The longitudinal speed of sound of 11 crystals with the Heusler structure is calculated one by one with PET-OMAD-S in UPET 0.3.1 until one comes within 0.100 km/s of 5.874 km/s. For each candidate, the volume per atom is already known from earlier calculations and is given below.

| candidate | volume per atom (Å³) |
|---|---|
| V2RuW | 13.62 |
| LuTiRu2 | 15.83 |
| VGaFe2 | 11.24 |
| VAlFe2 | 11.21 |
| NbWMo2 | 15.87 |
| YAlAg2 | 19.12 |
| HfAlAu2 | 17.46 |
| TiInCu2 | 14.63 |
| HfAlCu2 | 14.45 |
| VInFe2 | 12.75 |
| YInCu2 | 17.47 |

Since earlier results for crystals with the Heusler structure show that those with a larger volume per atom mostly have a lower longitudinal speed of sound, the volume per atom of each candidate offered a guide to where its longitudinal speed of sound would lie. The first candidate is LuTiRu2, and its longitudinal speed of sound comes out as 4.717 km/s. This is below the target, and V2RuW is chosen next for its smaller volume per atom of 13.62 Å³. It yields 5.866 km/s. This is the crystal sought, since its result meets the target of 5.874 km/s.